To see at which biaxial strain in the (0001) plane Cr5FeTe3Se3 (P3m1) attains a mean nearest-neighbour distance of 2.602 Å, within 0.001 Å, we run a sequence of calculations with PBEsol in VASP 6.6.1. The calculations are limited to a fixed set of settings, namely -1.5, -1, -0.5 and 0 %, and no values in between are available.

The first run, at 0 %, gives 2.606 Å. The value so far is too high. Since stretching a crystal usually moves its atoms apart, the next setting should lie on the side this indicates, and so we take -1 %, which gives 2.598 Å. Treating the last two runs as lying on a straight line, the target falls at about -0.50 %. At -0.5 %, the nearest available setting, we find 2.602 Å. With this the target of 2.602 Å is reached within the tolerance, and the search ends after three runs.